Calculations with r2SCAN in VASP were used to determine at which share of Ca replaced by Cd the Debye temperature of CaF2 (fluorite) came to 340.0 K, within 9.0 K. The calculations were restricted to the settings 0, 25, 50, 75 and 100 %, and no other values were accessible.

Starting at 50 %, the first result was 404.9 K. The value was too high. Since one run alone did not show which way to go, a second run followed at 100 %, giving 334.7 K.

Since this fell within the tolerance, the search stopped after two runs. By interpolation between the runs, the value of exactly 340.0 K would have been obtained at about 96.2 %.